For Al2CoAg (Heusler) we ask which pressure gives a volume per atom of 12.99 Å³ within 0.04 Å³. The answer comes from a series of r2SCAN calculations carried out in VASP. Keep in mind that runs are possible only at 0, 2.5, 5, 7.5 and 10 GPa.

The first run, at 10 GPa, gives 12.80 Å³. So far the result is too low. We know that pressure lowers the volume per atom, and this tells us which side to move to. The next setting is 5 GPa, and it gives 13.16 Å³. Drawing a straight line through the last two points, we expect the target at about 7.4 GPa. At 7.5 GPa, the nearest setting we can use, the result is 12.97 Å³. This matches the target of 12.99 Å³ within the tolerance, so the search stops after three runs.

All the runs above appear in the table below, in the order in which they were performed.

```
pressure (GPa)  volume per atom (Å³)
10                             12.80
5                              13.16
7.5                            12.97
```